Selecting from crystals that contain zirconium by mean nearest-neighbour distance

LDA calculations in VASP 6.6.1, one candidate at a time, are used to find which of 9 crystals that contain zirconium has a mean nearest-neighbour distance of 2.1216 Å to within 0.0200 Å.

Each candidate's mean atomic mass is known in advance, as follows:

| candidate | structure | mean atomic mass (u) |
|---|---|---|
| ZrWC2 | R-3m | 75 |
| ZrHf2CN2 | Imm2 | 81 |
| ZrInIr4 | F-43m | 162 |
| ZrTi3Si4 | Pmm2 | 43 |
| SrZrFe2O6 | P4/mmm | 39 |
| ZrNbO4 | P-4m2 | 41 |
| ZrTi2Pb3O9 | P4/mmm | 64 |
| Zr6TiN7 | R-3m | 50 |
| Mg2ZrSnS2O4 | I4/m | 39 |

Among crystals that contain zirconium, a higher mean atomic mass has mostly gone with a larger mean nearest-neighbour distance in earlier results. The search uses this to pick candidates.

Starting with SrZrFe2O6: 1.9752 Å. Too low, so a crystal with a higher mean atomic mass is next: ZrTi2Pb3O9 (mean atomic mass 64 u). It gives 2.1114 Å. This crystal matches the target within the tolerance, which ends the search after two runs.